## Solution: the strain along [001] under uniaxial stress needed for a given uniaxial stress of SnSe (rock salt)

The task is to find the strain along [001] under uniaxial stress at which SnSe (rock salt) has a uniaxial stress of 1.6 GPa, to within 0.2 GPa. The uniaxial stress is calculated with PBEsol in GPAW. We are restricted to runs at -1.5, -0.75, +0.75 and +1.5 %.

A first run is made at +1.5 %, and it gives 2.0 GPa. It is known that more stretching needs more tensile stress. Since the value so far is too high, this points the search toward −0.75 %, and that setting gives −1.1 GPa. The results at −0.75 % and +1.5 % enclose the target. A run at +0.75 %, in between, gives 1.0 GPa. Since +0.75 % and +1.5 % are neighbouring settings whose results enclose the target of 1.6 GPa, and neither result falls within the tolerance, no available setting meets the target. We report +1.5 %, which comes closest with 2.0 GPa. A straight line between the two results puts the target at about +1.20 %.

The runs described so far are summarised in the following table, in the order they were made.

| strain (%) | uniaxial stress (GPa) |
|---|---|
| 1.5 | 2.0 |
| −0.75 | −1.1 |
| 0.75 | 1.0 |